Using r2SCAN in VASP 6.6.1, I searched for the biaxial strain in the (0001) plane at which Li3In2 (R-3m) has a volume per atom of 18.472 Å³, with a tolerance of 0.040 Å³. Because the available runs cover just -1, -0.5, 0, +0.5 and +1 %, the question can only be answered to the resolution of these settings.

At 0 %, the first calculation gives 18.823 Å³.

It is known that stretching a crystal usually gives it more volume. As the result up to this point was too high, this pointed towards −1 %, which gave 18.477 Å³. This lies close enough to the target of 18.472 Å³, and the search was therefore stopped after two runs.